# Finding the right strain along [100] under uniaxial stress for the minimum direct gap of YBiTeO2 (I4mm)

At what strain along [100] under uniaxial stress does the minimum direct gap of YBiTeO2 (I4mm) reach 1.37 eV, within 0.01 eV? Calculations with PBE+D3(BJ) in GPAW answer the question. Runs were possible at a fixed set of values, namely 0, +0.8, +1.6 and +2.4 %.

The first run, at 0 %, gives 1.56 eV.

Starting at one end of the range gave a value above the target. The search can now only go in one direction. It continues with +1.6 %. The result there is 1.37 eV. It lies within the tolerance of the target. No further run is needed.